# Screening films with (11-20) faces that contain sulfur by electron affinity

This search asks which of 15 films with (11-20) faces that contain sulfur has an electron affinity of 3.418 eV to within 0.080 eV. Candidates are calculated one by one with PBEsol, using the unnamed plane-wave code. From earlier calculations, the candidates have the following band gaps.

| candidate | crystal structure | film | band gap (eV) |
|---|---|---|---|
| MgCdS2(11-20) | P3m1 | 10.2 Å | 2.35 |
| CuSiAsS(11-20) | R3m | 7.5 Å | 0.42 |
| Cd4As2S(11-20) | P3m1 | 6.7 Å | 1.03 |
| Cd4TeS3(11-20) | R-3m | 7.8 Å | 0.21 |
| Rb3Sr3C3S2O7F3(11-20) | – | 8 Å, S at the surface | 3.12 |
| In2CS(11-20) | P3m1 | 7.6 Å | 0.51 |
| CaCu2S2(11-20) | P-3m1 | 7.7 Å | 1.26 |
| Zn2CdHgS4(11-20) | P3m1 | 5.9 Å | 2.00 |
| CdHg4S5(11-20) | R3m | 4.1 Å | 1.33 |
| Zn7Al7Sb2P5S7(11-20) | – | 13 Å, Sb at the surface | 1.46 |
| Cd3SeS2(11-20) | P-3m1 | 7.7 Å | 0.19 |
| AlAgS2(11-20) | P3m1 | 15.7 Å | 1.52 |
| Zn3Hg2SeS4(11-20) | R3m | 7.9 Å | 1.43 |
| MgCdSeS(11-20) | P3m1 | 16.7 Å | 1.98 |
| CaFeSO(11-20) | P6_3mc | 3.7 Å | 0.37 |

Among films with (11-20) faces that contain sulfur, a larger band gap has in earlier results mostly gone with a smaller electron affinity, and we use this to pick the next candidate.

First we calculate In2CS(11-20) and obtain 4.470 eV. We need a lower value, so we choose AlAgS2(11-20) with its larger band gap of 1.52 eV. It gives 4.261 eV. This is too high, so we go to a crystal with a larger band gap: MgCdS2(11-20), whose band gap is 2.35 eV. It gives 3.898 eV. The result is above the target. Next is Rb3Sr3C3S2O7F3(11-20), with a larger band gap of 3.12 eV, which gives 2.121 eV. The search ends here without a match. Going by the results so far and the rule that guided the search, the crystal we want should have a band gap between 2.35 eV and 3.12 eV, but none of the candidates we have not yet tried falls in that range. The closest result was that of MgCdS2(11-20), at 3.898 eV.